I want the shear strain between [010] and [100] at which GeSn (Fmmm) has a Fermi velocity of 8.657 ×10⁵ m/s, to within 0.010 ×10⁵ m/s. The runs are PBE calculations in CP2K 2026.2. The settings available to me are 0, +0.75, +1.5 and +2.25 %, and no others.

I start at 0 %, which gives 8.738 ×10⁵ m/s. The first run already sat at an end of the available settings and gave a value that is too high. Only one direction is left to try. I took +0.75 %, which gives 8.727 ×10⁵ m/s. Right direction, too small a step. Next run at +1.5 %: 8.687 ×10⁵ m/s. A straight line through the last two runs reaches the target at about +2.06 %. The nearest available setting is +2.25 %, which gives 8.633 ×10⁵ m/s. Neither +1.5 % nor +2.25 % gets within the tolerance of the target, although 8.657 ×10⁵ m/s lies between their results and no setting lies between them. I record +2.25 % as closest, at 8.633 ×10⁵ m/s. By linear interpolation, 8.657 ×10⁵ m/s would be reached at about +1.92 %.